Locating the thickness of a film with (100) faces at which Cd3SeS2 (Imm2) reaches a set mean nearest-neighbour distance

The aim is to find the thickness of a film with (100) faces at which Cd3SeS2 (Imm2) has a mean nearest-neighbour distance of 2.5087 Å, to within 0.0020 Å. Calculations use PET-OMat-S in UPET 0.3.1. Only the settings 4.2, 6.3, 8.4 and 10.4 Å can be computed, and the search is restricted to them.

At 8.4 Å, the first result is 2.5339 Å. The first value is too high, and one point gives no direction. The run at 4.2 Å returns 2.5080 Å. At 4.2 Å the result, 2.5080 Å, is close enough to 2.5087 Å. That ends the search after two runs.